We want to find the share of Si replaced by Cu at which CoSi2 (fluorite) has a volume per atom of 13.785 Å³, within 0.060 Å³. The runs are done with PBE in the unnamed plane-wave code. Keep in mind that calculations are available only at 0, 12.5, 62.5, 87.5 and 100 %, so the answer has to be one of these settings.

Starting at 0 %, we find 12.823 Å³.

A value that is too low at an extreme setting leaves only one direction open. Accordingly, 62.5 % was examined next, and it gave 13.344 Å³.

The last step went the right way but not far enough, so we go further, to 87.5 %. This gives 13.782 Å³.

That is within the tolerance, which ends the search after three runs.